## Setting the shortest interatomic distance of Ge (diamond) by adjusting the shear strain ε_xy

Here I determine the shear strain ε_xy at which Ge (diamond) reaches a shortest interatomic distance of 2.480 Å, within 0.001 Å, by calculation with PBE in the unnamed plane-wave code. Only the following settings can be computed: 0, +0.29, +0.57, +0.86, +1.14, +1.43, +1.71 and +2 %.

The first run, at 0 %, gives 2.495 Å.

Starting from the extreme setting gave a value that is too high, so I move inward to +0.29 %. The result is 2.493 Å.

A linear estimate from the last two runs puts the target at about +2.17 %. I use the nearest setting, +2 %, and obtain 2.480 Å.

That is close enough to the target of 2.480 Å, and I stop.